At which strain along [001] under uniaxial stress does the volume per atom of La3Al2FeO9 (P4/mmm) reach 11.12 Å³, within 0.01 Å³? This is answered by calculations with PET-OMat-S in UPET 0.3.1. Runs can be carried out at -2, -1, 0, +1 and +2 %, and at no other setting.

A first calculation at 0 % gives 11.22 Å³.

The current value is too high, and stretching a crystal usually gives it more volume. Accordingly, -2 % is chosen next. It gives 11.11 Å³.

Since this value is within the tolerance, no further run is needed. In total, the search took two runs.

Linear interpolation between the runs places the exact value 11.12 Å³ at roughly -1.82 %.